At what share of Ga replaced by Al does Ga4Sb3P (P-43m) reach a band gap of 1.73 eV, within 0.06 eV? I worked it out with TASK calculations in VASP 6.6.1. All geometries had been relaxed with r2SCAN before I ran these calculations. I can only run the calculations at 0, 25, 50, 75 and 100 %, so the answer has to come from one of those settings.

First I tried 0 %. That gives 0.65 eV. A run at one limit of the range gave a value that is too low. The search can only move inward from there. Next comes 25 %, with a result of 0.81 eV. Right direction, not far enough. Going on to 50 % gives 0.96 eV.

That moves toward the target but falls short, so I pushed on to 75 %. The result is 1.17 eV. That step went the right way but not far enough, so I went further, to 100 %. It gives 1.77 eV. That is within the tolerance, so I stopped there.